Calculations with SCAN in VASP 6.6.1 were run one candidate at a time to find which of 12 crystals of two elements had a density of 17.86 g/cm³, within 0.50 g/cm³. The following table lists the mean atomic mass, already known for each candidate.

```
candidate	structure	mean atomic mass (u)
BeS	zinc blende	21
InPd	rock salt	111
IrRu	WC type	147
Al2O3	P-3m1	20
PtB	rock salt	103
AlN	wurtzite	20
CoP	P4/mmm	45
ZrS	rock salt	62
CsMg3	Pmm2	51
MgO	WC type	20
TiPd	P4/mmm	77
FeO	rock salt	36
```

Earlier results for crystals of two elements showed that those with a higher mean atomic mass mostly had a higher density, and this guided the choice of candidates. The first candidate was FeO, whose density came out at 6.20 g/cm³. Since the value was too low, the next candidate had a higher mean atomic mass. This was IrRu, with a mean atomic mass of 147 u, and it gave 18.08 g/cm³. This was the crystal in question, found after two runs.